Finding the pressure that gives AlBN2 (P3m1) a target volume per atom

Calculations with rev-vdW-DF2 in VASP 6.6.1 are used to find out at which pressure the volume per atom of AlBN2 (P3m1) equals 7.63 Å³, to within 0.01 Å³. Calculations are possible at 0, 2, 4, 6 and 8 GPa. Settings in between these values are not covered.

Starting at 0 GPa, the calculation returns 7.84 Å³. Because pressure lowers the volume per atom, and the value so far is too high, the workflow moves to 2 GPa. This run gives 7.77 Å³.

From the last two runs, a linear estimate puts the target at about 6.0 GPa. The run is made at 6 GPa, the nearest available setting, and gives 7.64 Å³. This value matches 7.63 Å³ within the tolerance, which ends the search.